The aim is to find the pressure for which HfNiSi2Ge2 (F222) has a lattice parameter b of 8.078 Å, to within 0.004 Å. Calculations with PBE, carried out in VASP 6.6.1, serve this purpose. Calculations can be performed only at the following settings: 0, 1.5, 3 and 4.5 GPa.

The first run, at 0 GPa, gives 8.165 Å. It is known that pressure usually shortens the lattice parameters. As the value at this stage is too high, the search proceeds to 3 GPa, which gives 8.109 Å. A straight line fitted to the last two values meets the target at approximately 4.7 GPa. The run at 4.5 GPa, the setting closest to this estimate, returns 8.079 Å. The result is therefore close enough to the target of 8.078 Å, and the search ends after three runs.